Target: a mean nearest-neighbour distance of 2.7159 Å (tolerance 0.0020 Å) for AlGa3InSb5 (Imm2), adjusted through the biaxial strain in the (001) plane. Method: MACE-MPA-0, MACE. Within this data set, the setting takes the values -2.4, -1.2, 0, +1.2 and +2.4 % only.

At 0 %, the first calculation yields 2.7051 Å.

The value obtained so far is too low, and stretching a crystal usually moves its atoms apart. The search therefore moved to +1.2 %, where the result is 2.7147 Å. With this result inside the tolerance, the search is complete. It required two runs.